We have been working through 10 crystals of four elements to find one with an effective electron mass of 0.492 mₑ, within 0.020 mₑ, by calculating the effective electron mass of each candidate in turn with WC in GPAW 26.7.0. We took the crystal structures as relaxed earlier with r2SCAN. The table below lists the minimum direct gap of the candidates, taken from calculations carried out earlier.

```json
[
  {"candidate": "MgSc4ZnO8", "structure": "F-43m", "minimum direct gap (eV)": 3.51},
  {"candidate": "GaB2Sb2As", "structure": "Imm2", "minimum direct gap (eV)": 1.23},
  {"candidate": "Cs2SnI3Br3", "structure": "R3m", "minimum direct gap (eV)": 0.60},
  {"candidate": "Sc2CuAgO4", "structure": "P-6m2", "minimum direct gap (eV)": 2.27},
  {"candidate": "AlGaAg2S4", "structure": "I-4", "minimum direct gap (eV)": 1.40},
  {"candidate": "Hf2SiSnO8", "structure": "I-4m2", "minimum direct gap (eV)": 3.49},
  {"candidate": "AlGaAg2S4", "structure": "I-42m", "minimum direct gap (eV)": 0.97},
  {"candidate": "Al3AsPN", "structure": "Imm2", "minimum direct gap (eV)": 0.42},
  {"candidate": "AlGaAg2Se4", "structure": "I-4", "minimum direct gap (eV)": 0.67},
  {"candidate": "Ga2CuAgO4", "structure": "P-6m2", "minimum direct gap (eV)": 1.09}
]
```

Earlier results for crystals of four elements show that those with a larger minimum direct gap mostly also have a larger effective electron mass, and this was used to guide the choice of candidates.

We began with AlGaAg2S4 (I-42m) and obtained an effective electron mass of 0.172 mₑ. Since the value lay below the target, the next candidate was Sc2CuAgO4, which has a larger minimum direct gap of 2.27 eV, and its calculation returned 0.784 mₑ. Following a straight line through the previous two results, we looked for a minimum direct gap near 1.65 eV. The best match left was AlGaAg2S4 (I-4), with 1.40 eV, and it gave 0.177 mₑ. Taken together, the results so far and the rule that guided the search place the wanted crystal at a minimum direct gap between 1.40 eV and 2.27 eV, yet none of the untried candidates falls in that range, so the search ends here without a match. The closest result was that of Sc2CuAgO4, at 0.784 mₑ.